## A search among crystals of space group P2_1 that contain oxygen for a specified shear modulus

The aim is to find, among 11 crystals of space group P2_1 that contain oxygen, a crystal whose shear modulus is 73 GPa to within 2 GPa. Candidates are calculated one after another using SevenNet-0 in SevenNet 0.13.0. For each candidate, the mean nearest-neighbour distance has already been calculated. These values are as follows.

```
candidate,mean nearest-neighbour distance (Å)
YTaO4,2.0503
SnSiO4,1.7431
HfGeO4,1.7792
TiNbO4,1.9639
La2YAlO6,2.0331
ZrHfSn2O8,2.0936
SiGeO4,1.6711
YNbO4,2.0362
SiGeN2O,1.7059
TiSiO4,1.7056
SiCO4,1.4270
```

The selection is guided by a trend seen in earlier results for crystals of space group P2_1 that contain oxygen: those with a larger mean nearest-neighbour distance tend to have a higher shear modulus.

The first result, for TiSiO4, is 22 GPa. Since the value falls short of the target, the next candidate has a larger mean nearest-neighbour distance. This is ZrHfSn2O8 (2.0936 Å), which yields 82 GPa. On a linear estimate from the last two results, a mean nearest-neighbour distance of roughly 2.0354 Å is required. The nearest remaining candidate is YNbO4, at 2.0362 Å, which yields 62 GPa. The straight line through the two most recent results reaches the target near a mean nearest-neighbour distance of 2.0678 Å. YTaO4, with 2.0503 Å, is the closest candidate left. Its result is 73 GPa. This crystal therefore meets the requirement, and the search concludes after four runs.